**Locating a prescribed formation energy among crystals that contain tantalum**

We seek, among 12 crystals that contain tantalum, one whose formation energy is −1.490 eV/atom within 0.100 eV/atom, calculating the formation energy of one candidate at a time with PBEsol in VASP. Values of mean nearest-neighbour distance from earlier calculations are as follows.

```
candidate           mean nearest-neighbour distance (Å)
ZrTaNb2N4 (Pmm2)                                   2.20
ZrTaGe2 (P4/mmm)                                   2.64
BaCaTa2O6 (P4/mmm)                                 2.17
Ta4AsP3 (C2)                                       2.52
TaNbCN (Amm2)                                      2.19
Ta2Nb2WMoP6 (Amm2)                                 2.48
Ba3Ta2O8 (R-3m)                                    2.03
K2TaNbO6 (Pm)                                      2.11
TaPtSi2 (P4/mmm)                                   2.66
TaMnAl10 (P312)                                    2.69
TaAl2Pt (Pmc2_1)                                   2.71
TaHO3 (R-3c)                                       1.56
```

In earlier results for crystals that contain tantalum, the formation energy is mostly higher where the mean nearest-neighbour distance is larger. This is used to select among the candidates.

1. First, BaCaTa2O6. Result: −2.953 eV/atom.
2. The result falls short of the target. Next: TaPtSi2, whose mean nearest-neighbour distance is larger (2.66 Å). Result: −0.469 eV/atom.
3. The last two results, joined by a straight line, place the target near a mean nearest-neighbour distance of 2.46 Å. Ta2Nb2WMoP6, with 2.48 Å, comes nearest and gives −0.913 eV/atom.
4. Estimate (straight line, last two results): mean nearest-neighbour distance of 2.25 Å. Remaining candidate closest to it: ZrTaNb2N4, 2.20 Å. Result: −1.471 eV/atom.

This meets the target of −1.490 eV/atom, so the search ends with this crystal.